Which of 10 crystals that contain zinc comes to an elastic constant C33 of 66.01 GPa, within 6.00 GPa, was determined through successive SevenNet-0 calculations in SevenNet, one candidate per run.

Earlier calculations give the volume per atom for each candidate, as shown below.

```
candidate	volume per atom (Å³)
MgZnNF (P-6m2)	12.434
ZnO (wurtzite)	12.411
ScZnInO4 (R3m)	13.065
MgZn5Te6 (R3)	30.374
MgZn5S6 (R3)	20.727
Zn4HgS5 (R3m)	21.477
TiZnO3 (R-3c)	10.590
ZnCdSiGeO6 (R3)	10.628
ZnSnO2 (P3m1)	16.171
ZnHgTeS (R3m)	28.208
```

Among crystals that contain zinc, a larger volume per atom has in earlier results mostly gone with a lower elastic constant C33, which served as a guide in choosing the next candidate.

The initial candidate, Zn4HgS5, has a calculated elastic constant C33 of 116.22 GPa.

Since the value exceeds the target, the next candidate is ZnHgTeS, whose volume per atom is larger at 28.208 Å³. Its result is 77.16 GPa.

Drawing a straight line through the last two points suggests a volume per atom of roughly 30.129 Å³, and MgZn5Te6, at 30.374 Å³, is the closest candidate left. Its value is 65.51 GPa.

Its result meets the target of 66.01 GPa within the tolerance, which identifies it as the crystal sought.